For Mg2TiSiO6 (R3), which pressure gives a lattice parameter c of 13.4460 Å within 0.0100 Å? Calculations with MACE-MPA-0 in MACE 0.3.16 answer this. Runs are possible at 0, 3, 6 and 9 GPa only.

At 0 GPa, the first calculation gives 13.7377 Å. The last result was too high. The next step follows because pressure usually shortens the lattice parameters. It is 6 GPa, which gives 13.5336 Å. A straight line through the last two runs reaches the target at about 8.6 GPa. The nearest available setting is 9 GPa. It gives 13.4417 Å. That meets the target of 13.4460 Å within the tolerance. No further runs are needed.